The following runs, performed with PBEsol in Quantum ESPRESSO 7.5, seek the biaxial strain in the (10-10) plane that brings the mean nearest-neighbour distance of FeCu (WC type) to 2.4036 Å, with a tolerance of 0.0040 Å. Calculations are available only at the following settings: -3, -2, -1 and 0 %.

The search begins at 0 %, where the result is 2.4755 Å. So far the result is too high. It is known that stretching a crystal usually moves its atoms apart. The search therefore moves to -2 %, which yields 2.4257 Å. Linear estimation from the two latest results suggests a setting of about -2.9 %. The nearest one available, -3 %, returns 2.4009 Å. At -3 % the result, 2.4009 Å, lies within the tolerance of the target, and the search ends after three runs.